Among 10 sheets that contain bismuth, one with an electron affinity of 3.929 eV (tolerance 0.040 eV) is wanted. Candidates are calculated singly with r2SCAN in VASP 6.6.1. Structures come from an earlier relaxation with PBE+D3(BJ). The band gap of each candidate is known from earlier calculations:

\begin{tabular}{lrr}
\hline
candidate & form & band gap (eV) \\
\hline
Bi2Sb4Te6Se3 & single layer & 1.0 \\
LaBiS2O & 2 layers & 0.8 \\
MnBiSbTe4 & 2 layers & 0.6 \\
Bi2Te3 & 2 layers & 0.8 \\
Bi2Se3 & 2 layers & 0.7 \\
NaBiCl4 & single layer & 3.2 \\
Bi2Te2Se & parallel, Te over Bi & 0.9 \\
BiSbS3 & single layer & 1.0 \\
MnBi2Te4 & 2 layers & 0.8 \\
BiSb3Te6 & 2 layers & 0.6 \\
\hline
\end{tabular}

The choice of candidate follows a trend seen in earlier results for sheets that contain bismuth: a larger band gap mostly comes with a larger electron affinity.

Starting with Bi2Se3, we obtain an electron affinity of 5.013 eV. That is too high, so a crystal with a smaller band gap comes next: MnBiSbTe4, with a band gap of 0.6 eV. It gives 3.938 eV. It is the crystal that was looked for, found after two runs.